The question addressed here is the biaxial strain in the (001) plane needed for the volume per atom of Si2GeSn (Pmm2) to reach 23.89 Å³ within 0.03 Å³. It is answered by PET-OMAD-S calculations run in UPET. Calculations are available only at 0, +0.75, +1.5 and +2.25 %.

A first calculation at +1.5 % yields 24.23 Å³. So far the value is too high. It is known that stretching a crystal usually gives it more volume. The next run accordingly used +0.75 % and obtained 24.05 Å³. A straight line through the last two runs reaches the target at about +0.08 %. The nearest available setting is 0 %, which gives 23.87 Å³. The result is close enough to 23.89 Å³ to lie within the tolerance, so the search stops here.